Finding the strain along [11-20] under uniaxial stress that gives YScIn2N4 (R-3m) a target volume per atom

I wanted to find the strain along [11-20] under uniaxial stress at which YScIn2N4 (R-3m) has a volume per atom of 12.60 Å³, give or take 0.01 Å³, and used r2SCAN in the unnamed plane-wave code to get there. The only settings I can do runs at are -4.5, -3, -1.5 and 0 %.

First I tried 0 %. That gives 12.79 Å³. The current value is too high. I went to -1.5 % because stretching a crystal usually gives it more volume, and that run returned 12.69 Å³. From a linear estimate on the last two runs, the target should be at about -2.9 %. I went with -3 %, the nearest option, and it gives 12.60 Å³. That falls inside the tolerance, and the search took three runs in total.

Here are all the runs I just described, in the order I made them:

| strain (%) | volume per atom (Å³) |
|---|---|
| 0 | 12.79 |
| -1.5 | 12.69 |
| -3 | 12.60 |